The goal is a strain normal to the plane of 2.042 % for CuAg11Sn4 (Fmm2), with a tolerance of 0.300 %. We vary the biaxial strain in the (010) plane and calculate each case with PBE in the unnamed plane-wave code. Only a fixed set of settings can be run: -3, -1.5, +1.5 and +3 %.

Our first run is at +3 %. It yields −2.640 %.

Here the result is too low. Since a crystal that is stretched in a plane usually gets thinner across it, we can tell where to look rather than guess. The next run uses −1.5 %, and it yields 1.895 %.

That is close enough to 2.042 %, and we can stop here.